**Screening crystals that contain tin for a given minimum direct gap**

Calculations with PBE+D3(BJ) in the unnamed code search 12 crystals that contain tin for a minimum direct gap of 1.80 eV, within 0.05 eV. One candidate is calculated at a time.

The following table shows the formation energy for each candidate, taken from earlier calculations.

| candidate | structure | formation energy (eV/atom) |
|---|---|---|
| Zr2TiSnN4Cl4 | Fmm2 | -1.359 |
| Sn5Se3S7 | P3m1 | -0.484 |
| HfSn2SeS5 | P3m1 | -0.889 |
| MgSn3O4 | Pmm2 | -1.559 |
| ZnSn2O3 | P2_1/m | -1.214 |
| Ge2SnSe3S3 | P31m | -0.295 |
| PtSn2Se2S4 | C2/m | -0.492 |
| TiSn3Se4S4 | P3m1 | -0.625 |
| PtSnS4 | P-3m1 | -0.495 |
| SnPbO3 | Cmcm | -1.469 |
| MgSnO2 | Imma | -1.801 |
| ZrSn2SeS5 | P3m1 | -0.886 |

Among crystals that contain tin, a higher formation energy mostly goes with a smaller minimum direct gap, according to earlier results. The search made use of this.

The first candidate is Ge2SnSe3S3. Its minimum direct gap is 0.69 eV.

This is too low. A crystal with a lower formation energy is next. This is Zr2TiSnN4Cl4, with a formation energy of -1.359 eV/atom. It gives 1.34 eV.

The result is too low. The next crystal, MgSnO2, has a lower formation energy of -1.801 eV/atom. It yields 1.80 eV.

This is the crystal that was looked for. No further crystals were checked.